Which of the crystals that contain titanium reaches a given formation energy

This part of the data set asks which of 13 crystals that contain titanium has a formation energy of −2.3204 eV/atom, within 0.0900 eV/atom. The formation energy is calculated for one candidate at a time with PBE+D3(BJ) in the unnamed plane-wave code. For each candidate, the mean nearest-neighbour distance is already known from previous calculations. These values are listed below.

<table>
<tr><th>candidate</th><th>structure</th><th>mean nearest-neighbour distance (Å)</th></tr>
<tr><td>TiSnS4</td><td>P-3m1</td><td>2.4982</td></tr>
<tr><td>Ti2AlPd3I2</td><td>I-4m2</td><td>2.7287</td></tr>
<tr><td>MgTiP2Te6</td><td>C2</td><td>2.5285</td></tr>
<tr><td>TiO2</td><td>I4_1/amd</td><td>1.9356</td></tr>
<tr><td>HfTiSe4</td><td>P-3m1</td><td>2.6082</td></tr>
<tr><td>TiSi4Sn3S16</td><td>I-4m2</td><td>2.2612</td></tr>
<tr><td>ZrTi2SnTe8</td><td>P2/m</td><td>2.7959</td></tr>
<tr><td>Ti3Br4Cl2F6</td><td>C2/m</td><td>2.1085</td></tr>
<tr><td>TiNb2SnS8</td><td>P3m1</td><td>2.4804</td></tr>
<tr><td>MgTiO3</td><td>P4mm</td><td>1.8795</td></tr>
<tr><td>TiSe2</td><td>CdI2 type</td><td>2.5404</td></tr>
<tr><td>Ti3ReS8</td><td>Pmm2</td><td>2.3997</td></tr>
<tr><td>Ti2Se3S</td><td>P3m1</td><td>2.4955</td></tr>
</table>

Earlier results for crystals that contain titanium show that those with a larger mean nearest-neighbour distance mostly have a higher formation energy. This guides the choice of candidates. The first candidate is MgTiO3, and its formation energy comes out as −2.7637 eV/atom. That is below the target. The next candidate therefore has a larger mean nearest-neighbour distance: TiO2, at 1.9356 Å, which gives −3.0626 eV/atom. With TiO2, the result went the wrong way. This shows that the mean nearest-neighbour distance is not the only factor, and the search continues from here. To bring the result up, the search picks a crystal with a larger mean nearest-neighbour distance: Ti3Br4Cl2F6 (2.1085 Å). It gives −2.3669 eV/atom. This is the crystal that was looked for, found after three runs.